## Matching a wanted band gap across crystals that contain nitrogen

The question here is which of 13 crystals that contain nitrogen has a band gap of 2.572 eV, within 0.100 eV. The band gap is calculated for one candidate at a time with HSE06@PBE in GPAW. These calculations start from structures relaxed in a preceding step with PBEsol.

Already known for every candidate, the mean atomic mass is given in the following table.

```
candidate,structure,mean atomic mass (u)
Al5GaP2N4,P31m,26.88
NaN3,C2/m,16.25
Al3BN4,P6_3mc,18.47
YAlInN3,C2/m,45.45
YAlN2,P-4m2,35.98
MgGeN2,Pna2_1,31.24
InPN2O,Cm,37.96
Ge3Sn3N8,R-3m,49.01
Zr3Ge3N8,R3,43.12
SrC2N2O2,C2/c,24.52
SiPb2N4,I-42d,71.22
Al2GaInN4,Pmm2,36.82
HfGe2N4,P2_1/m,54.25
```

Among crystals that contain nitrogen, earlier results show that those with a higher mean atomic mass mostly have a smaller band gap. This guides the choice of the next candidate. The search starts with MgGeN2, and the calculation gives 4.093 eV. This is too high, so the next candidate should have a higher mean atomic mass. The choice is YAlInN3, whose mean atomic mass is 45.45 u, and it gives 2.592 eV. This crystal satisfies the target within the tolerance, which ends the search after two runs.